We are looking for a crystal among 8 crystals of space group C222 whose formation energy is -0.558 eV/atom to within 0.100 eV/atom. The formation energy is calculated for one candidate after another, using PBEsol in GPAW. The mean atomic mass is already known for every candidate and is listed in the table below.

| candidate | mean atomic mass (u) |
|---|---|
| Hf2CoRu3Si4 | 83.1 |
| ScNb2AlO8 | 32.1 |
| AgSn8Sb | 117.9 |
| Nb3VO8 | 38.1 |
| ZrHfRu2O8 | 50.0 |
| Zr2HfTiS8 | 55.4 |
| Zr2HfGeS8 | 57.5 |
| MgBe2H6 | 5.4 |

To choose among the candidates, we relied on a trend seen in earlier results for crystals of space group C222: a higher mean atomic mass mostly goes with a higher formation energy.

First we calculate ZrHfRu2O8, which gives -2.097 eV/atom. The result is below the target. Following the rule of thumb, we turn to a higher mean atomic mass and try Hf2CoRu3Si4 (83.1 u), which gives -0.743 eV/atom. That lies below the target, so we move to AgSn8Sb, which has a higher mean atomic mass of 117.9 u. The calculation gives 0.032 eV/atom. At this point the search comes to an end. The rule and the results so far call for a mean atomic mass between 83.1 u and 117.9 u, but every candidate still untried lies outside that range. The closest value obtained was -0.743 eV/atom, for Hf2CoRu3Si4.